### Finding a crystal with the required ionisation energy among films that contain antimony

Problem: which of the 10 films that contain antimony has an ionisation energy of 4.465 eV, to within 0.020 eV? The ionisation energy is calculated with PBE in Quantum ESPRESSO, one candidate at a time. The candidates and their mean nearest-neighbour distances, as found in earlier calculations, are given in the table.

| candidate | crystal structure | film | mean nearest-neighbour distance (Å) |
|---|---|---|---|
| AlInSbAs(11-20) | R3m | 8.8 Å | 2.570 |
| CdSb(001) | Pbca | 4.4 Å | 2.775 |
| Al2In2SbP3(11-20) | – | 8 Å, Sb at the surface | 2.433 |
| PdSbTe(001) | P2_13 | 6.6 Å | 2.677 |
| In2BiSb(11-20) | R3m | 4.8 Å | 2.867 |
| In2SbAs(11-20) | P3m1 | 9.1 Å | 2.706 |
| SrCaCu2Sb2(11-20) | P-3m1 | 9.0 Å | 2.788 |
| AlGaSbAs(11-20) | P3m1 | 8.4 Å | 2.532 |
| AlInSbP(11-20) | P3m1 | 6.4 Å | 2.514 |
| InSb(110) | zinc blende | 14.1 Å | 2.859 |

Among films that contain antimony, a larger mean nearest-neighbour distance has mostly gone with a lower ionisation energy in earlier results, and we use this to choose.

We begin with AlInSbP(11-20), which gives 4.920 eV.

Since the value exceeds the target, we choose a larger mean nearest-neighbour distance: PdSbTe(001) (2.677 Å), which gives 4.664 eV.

From the last two results, a straight line places the target at about 2.804 Å in mean nearest-neighbour distance. We take SrCaCu2Sb2(11-20) (2.788 Å) and obtain 3.363 eV.

The linear estimate for the mean nearest-neighbour distance is about 2.694 Å. The nearest candidate left is In2SbAs(11-20) (2.706 Å), giving 4.890 eV.

Linearly, the target corresponds to a mean nearest-neighbour distance of about 2.729 Å. Among the remaining crystals, CdSb(001), with 2.775 Å, is nearest. It gives 4.476 eV.

Result: CdSb(001) gives 4.476 eV, which meets the target. Five runs were needed in all.